Finding the biaxial strain in the (0001) plane at which AlN (wurtzite) reaches a given volume per atom

Which biaxial strain in the (0001) plane gives AlN (wurtzite) a volume per atom of 10.32 Å³, to within 0.02 Å³? Calculations with AM05 in SIESTA 5.4.2 are used to find out. Consider only -2.4, -1.6, -0.8 and 0 %, since runs at any other setting are not possible here.

The first run, at 0 %, gives 10.51 Å³. The current result is too high. It is known that stretching a crystal usually gives it more volume. The search therefore moves to -0.8 %, which gives 10.39 Å³. A linear estimate based on the last two runs gives about -1.27 %. At -1.6 %, the nearest available setting, the result is 10.27 Å³. Result. Between -1.6 % and -0.8 % there is no further setting, and the target 10.32 Å³ lies between their results. Neither is within the tolerance. The best available choice is -1.6 %, which gives 10.27 Å³. Interpolating linearly, the target corresponds to about -1.27 %.

The complete sequence of runs is summarized below.

| strain (%) | volume per atom (Å³) |
|---|---|
| 0 | 10.51 |
| -0.8 | 10.39 |
| -1.6 | 10.27 |